For AlGaSbAs (R3m), the shear strain between [1-100] and [11-20] giving a band gap of 0.99 eV within 0.01 eV is located with HSE06@PBE calculations in GPAW 26.7.0. The calculations use structures previously relaxed with PBEsol. Runs exist for 0, +1.5, +3 and +4.5 % and for no other setting.

Starting at 0 %, the result is 1.05 eV. The value from the first run, made at an extreme setting, exceeds the target. The search therefore moves to the settings on one side, starting with +3 %, which gives 0.90 eV. A straight line through the last two runs reaches the target at about +1.2 %. The nearest available setting, +1.5 %, gives 0.99 eV. The result matches the target of 0.99 eV within tolerance, and no further runs are needed.